Finding the pressure that gives In3CuAg2Au9 (P3m1) a wanted lattice parameter c

The task: find the pressure at which In3CuAg2Au9 (P3m1) has a lattice parameter c of 16.6744 Å, to within 0.0200 Å. Each run is a PBE calculation in SIESTA 5.4.2. Keep in mind that runs can be done at 0, 2, 4, 6 and 8 GPa and nowhere in between.

The search begins at 0 GPa, which gives 16.8871 Å. The value is too high. Since pressure usually shortens the lattice parameters, the next setting to try is 4 GPa, which gives 16.6877 Å. This is within the tolerance, so the search stops here.